Question: which of 9 crystals of space group Pmn2_1 has a minimum direct gap of 1.3 eV, within 0.1 eV? The minimum direct gap is calculated for one candidate at a time with r2SCAN in VASP 6.6.1. The crystal structures were relaxed beforehand with PBEsol.

The mean atomic mass is already known for each candidate:

| candidate | mean atomic mass (u) |
|---|---|
| AlBN2 | 16.5 |
| KAsF4 | 31.7 |
| AgBiF4 | 65.5 |
| CdSeO4 | 42.6 |
| NaAsF4 | 29.0 |
| TaNbO5 | 50.6 |
| CdPbSe2 | 119.4 |
| Li3PO4 | 14.5 |
| HfGeO4 | 52.5 |

For crystals of space group Pmn2_1, mean atomic mass and minimum direct gap have mostly moved in opposite directions in earlier results: a higher mean atomic mass, a smaller minimum direct gap. Candidates are picked accordingly.

First candidate: AlBN2, with a minimum direct gap of 5.1 eV. Since the value is above the target, AgBiF4 follows, with its higher mean atomic mass of 65.5 u. It gives 2.6 eV. A higher mean atomic mass should lower the result. Candidate CdPbSe2 (119.4 u) gives 1.3 eV. This crystal meets the target within tolerance, found after three runs. End of search.